## Setting the in-plane stress of GaInAs2 (P-4m2) through the biaxial strain in the (001) plane

For GaInAs2 (P-4m2), find the biaxial strain in the (001) plane that gives an in-plane stress of -0.68 GPa, within 0.10 GPa. Method PET-MAD-S 1.6, program UPET 0.3.1. Only -1.5, -0.75, +0.75 and +1.5 % are available as settings.

Beginning at -1.5 %: -1.32 GPa. The result so far is too low, and more stretching needs more tensile stress. +0.75 % is therefore next and gives 0.62 GPa.

The last two points, joined by a straight line, give about -0.76 %. Closest available is -0.75 %, giving -0.64 GPa. That meets the target of -0.68 GPa within tolerance after three runs. Search complete.